Finding the right longitudinal speed of sound among crystals that contain cobalt

Which of 13 crystals that contain cobalt had a longitudinal speed of sound of 6.81 km/s, within 0.10 km/s? The longitudinal speed of sound was calculated for one candidate at a time with PET-OMat-S in UPET.

Earlier calculations had already given the mean nearest-neighbour distance of each candidate, as listed below.

```
candidate      structure  mean nearest-neighbour distance (Å)
VMn3Fe4Co4Si4      P-43m                                 2.42
Co9Pd               Amm2                                 2.46
GdMgCo4            F-43m                                 2.62
Co2WMoO8              P2                                 1.90
TiAl2CoPt2          Amm2                                 2.60
Co5Mo3               R32                                 2.37
Fe4Co2NiPt          Amm2                                 2.48
CoAuSn8             C222                                 2.73
Mn2Co3Pt3           Pmm2                                 2.53
Co3NiSi2          P2_1/m                                 2.31
Cd3CoSe2S2          Amm2                                 2.47
NbCo2Mo             Cmmm                                 2.66
CoNiB               Fmmm                                 2.12
```

For crystals that contain cobalt, earlier results suggested that a larger mean nearest-neighbour distance usually meant a lower longitudinal speed of sound, so the search followed that lead. First came Co5Mo3, and its longitudinal speed of sound turned out to be 5.55 km/s. The result fell short, so a crystal with a smaller mean nearest-neighbour distance came next. CoNiB, at 2.12 Å, gave 7.04 km/s. That was too high, so the next candidate had a larger mean nearest-neighbour distance: Co3NiSi2, with 2.31 Å. It gave 6.74 km/s. With that result, the search had found its crystal after three runs.